Using UPET with PET-OMat-S, runs for Fe7Ni (P-6m2) at different values of strain along [0001] under uniaxial stress are made until the mean nearest-neighbour distance comes within 0.002 Å of 2.397 Å. We can run at -3, -2, -1 and 0 %, with nothing in between.

Run 1, at 0 %, comes out at 2.409 Å. Because stretching a crystal usually moves its atoms apart, a value that is too high means stepping toward -1 %. Result: 2.396 Å.

That is within tolerance, so the search stops here. Between the runs, interpolation places the exact target of 2.397 Å at about -0.92 %.